I looked for the biaxial strain in the (001) plane that brings the volume per atom of Mg4VN4 (P-43m) to 12.54 Å³, within 0.04 Å³, using PBEsol in VASP and trying one setting after another. Runs are possible only at -2.4, -1.2, 0, +1.2 and +2.4 %, so that is the set of settings to choose from.

The first run, at −2.4 %, gave 11.71 Å³. The value so far was too low, and since stretching a crystal usually gives it more volume, the next setting had to lie on the side that corrects this. I chose −1.2 %, which gave 11.91 Å³.

The last two runs, joined by a straight line, point to about +2.6 %. I ran the nearest setting available, +2.4 %, which came out at 12.52 Å³. Since this lies within the tolerance, the search was complete after three runs.